This exercise finds the strain along [010] under uniaxial stress giving Sr4ScNbO8 (C2/m) a volume per atom of 14.982 Å³, within 0.006 Å³. All runs are PBE calculations in Quantum ESPRESSO 7.5. The choice of settings is limited to -0.5, 0, +0.5 and +1 %.

Starting at +0.5 % gives 15.027 Å³. So far the result is too high. We know that stretching a crystal usually gives it more volume. This points to -0.5 % as the next setting, which gives 14.941 Å³.

From the last two runs, a linear estimate gives roughly -0.02 %. The nearest setting is 0 %, with a result of 14.984 Å³. This falls within the tolerance. The search is complete after three runs.